We search 8 crystals of the CdI2 type that contain oxygen for one with a minimum optical phonon frequency of 539.5 cm⁻¹, give or take 7.0 cm⁻¹, running rev-vdW-DF2 in VASP for one candidate at a time. Earlier calculations give the mean nearest-neighbour distance for each candidate, listed in the table below.

```json
[
  {"candidate": "PdO2", "mean nearest-neighbour distance (Å)": 2.03},
  {"candidate": "PtO2", "mean nearest-neighbour distance (Å)": 2.05},
  {"candidate": "TaO2", "mean nearest-neighbour distance (Å)": 2.08},
  {"candidate": "CoO2", "mean nearest-neighbour distance (Å)": 1.87},
  {"candidate": "NiO2", "mean nearest-neighbour distance (Å)": 1.88},
  {"candidate": "GeO2", "mean nearest-neighbour distance (Å)": 1.95},
  {"candidate": "SiO2", "mean nearest-neighbour distance (Å)": 1.80},
  {"candidate": "HfO2", "mean nearest-neighbour distance (Å)": 2.10}
]
```

The choice follows a trend from earlier results: in crystals of the CdI2 type that contain oxygen, the mean nearest-neighbour distance and minimum optical phonon frequency mostly move in opposite directions, so a larger mean nearest-neighbour distance points to a lower minimum optical phonon frequency.

PdO2 goes first, with a minimum optical phonon frequency of 481.2 cm⁻¹.

We need a higher value and turn to GeO2, with a smaller mean nearest-neighbour distance of 1.95 Å. It returns 414.2 cm⁻¹.

The result for GeO2 moves away from the target, against the rule of thumb. So the mean nearest-neighbour distance is not all that counts, and we continue. We need a higher value and turn to SiO2, with a smaller mean nearest-neighbour distance of 1.80 Å. It returns 543.5 cm⁻¹.

The result meets the target of 539.5 cm⁻¹, so this crystal is the answer.